Calculations with MACE-MPA-0 in MACE were made for one candidate after another, to find among 14 crystals that contain selenium one with a density of 7.6 g/cm³ within 0.1 g/cm³. For all candidates, the mean atomic mass had been known in advance:

```
candidate    structure  mean atomic mass (u)
Zr2HfTiSe8         R3m                    87
Zn3HgSe2S2        P3m1                    77
Pb2SeS            C2/m                   131
Pt2TeSe         P4/mmm                   149
BiSb3Te4Se2         Cm                   124
SnPb3TeSe3          Cm                   138
AlGaSe3            R32                    67
CsErSe4         P4/nbm                   103
TaTl3Se4         I-43m                   139
ZnCd2Se2S        I-4m2                    80
Zr3TiSe8         I-42m                    79
HfVSe4          P2_1/c                    91
HfSe2           Pca2_1                   112
Cd5TeSe2S2       I-4m2                    91
```

In earlier results for crystals that contain selenium, those with a higher mean atomic mass had mostly shown a higher density. The candidates were selected on this basis.

The search started with ZnCd2Se2S, for which the result was 5.0 g/cm³. The value lay below the target. BiSb3Te4Se2, with a higher mean atomic mass of 124 u, was calculated next and gave 6.2 g/cm³. This was too low, so a crystal with a higher mean atomic mass came next: Pt2TeSe, with 149 u. It gave 12.0 g/cm³. From the last two results, a straight line gave a mean atomic mass of roughly 130 u for the target. Pb2SeS, with 131 u, was nearest among those left and gave 7.6 g/cm³. Pb2SeS gave 7.6 g/cm³, which met the target of 7.6 g/cm³, and the search ended after four runs.